Task: find the number of layers that brings the electron affinity of GaS (R-3m) to 4.041 eV (tolerance 0.010 eV). Method: PBE+D3(BJ), program: Quantum ESPRESSO. Admissible settings: 1, 2, 3 and 4 layers. No intermediate values can be computed.

At 2 layers, the first run yields 3.970 eV.

The value lies below the target. With only one run, the direction is unknown, so 1 layer is tried next. It yields 3.850 eV.

The last step went the wrong way, so the next run is at 4 layers, on the other side. It gives 4.045 eV.

This meets the target 4.041 eV within the tolerance. The search ends, having taken three runs.